The question was which of 12 films that contain selenium has an ionisation energy of 5.506 eV, within 0.060 eV. The ionisation energy had to be calculated with revTPSS in VASP for one candidate at a time. Before these calculations, the structures were relaxed with PBEsol. For each candidate, the band gap has been calculated previously and is given in the following table.

| candidate | crystal structure | film | band gap (eV) |
|---|---|---|---|
| Zn3Cd2Se2S3(11-20) | R3m | 6.0 Å | 2.3 |
| LiInSe2(110) | I-42d | 4.2 Å | 2.5 |
| Ta3In3Se4O8(001) | – | 8 Å, Se at the surface | 0.5 |
| SnPbSe2(11-20) | R-3m | 8.5 Å | 0.9 |
| Zn2SeO(110) | – | 8 Å, O at the surface | 0.7 |
| LaCuSeO(100) | P4/nmm | 8.0 Å | 1.5 |
| Zn2TeSe(110) | – | 8 Å, Te at the surface | 1.9 |
| Zn2SeS(110) | – | 8 Å, S at the surface | 2.2 |
| ZnBe3Cd2Te3Se3(10-10) | P31m | 12.2 Å | 2.0 |
| Cd3Te2Se(10-10) | – | 12 Å, Se at the surface | 1.4 |
| Si5Se2O8(0001) | – | 9 Å, Se at the surface | 2.7 |
| Ge5Te2Se2S(010) | Cm | 8.0 Å | 0.5 |

To choose the next candidate, I relied on earlier results for films that contain selenium: those with a larger band gap mostly show a higher ionisation energy.

I began with Zn2SeS(110), whose ionisation energy came out as 5.853 eV.

The result being too high, the next candidate was Zn2TeSe(110), which has a smaller band gap (1.9 eV). It gave 5.052 eV.

On a straight line through the two latest results, the target corresponds to a band gap of about 2.1 eV. Among the remaining crystals, ZnBe3Cd2Te3Se3(10-10) is closest at 2.0 eV. It gave 5.472 eV.

This is the crystal sought. The search took three runs in total.